Runs with PET-OMat-S+D3(BJ) in UPET determine at which strain along [11-20] under uniaxial stress the transverse strain of Al2Ga4As3P3 (P3m1) equals 0.123 %, within 0.020 %. Our setup supports runs at -1, -0.5, +0.5 and +1 % only.

The first run, at -1 %, gives 0.232 %.

The value so far is too high. Since a crystal that is stretched in one direction usually shrinks across it, the search moves to +0.5 %, which gives -0.125 %.

The last two runs, joined by a straight line, point to roughly -0.54 %. At -0.5 %, the nearest available setting, the result is 0.114 %.

This lies within the tolerance of the target, so the search ends here.